Search for the biaxial strain in the (100) plane that sets the mean nearest-neighbour distance of NbMo (Cmmm)

For NbMo (Cmmm), the biaxial strain in the (100) plane is sought at which the mean nearest-neighbour distance equals 2.738 Å to within 0.003 Å. Each run uses SCAN in GPAW 26.7.0. Calculations are available only at -1.5, 0, +1.5 and +3 %.

We start at 0 %, which gives 2.754 Å.

So far the value is too high. The next setting, −1.5 %, is chosen on the side indicated by the fact that stretching a crystal usually moves its atoms apart, and it gives 2.739 Å.

The result lies within the tolerance, so the search stops here.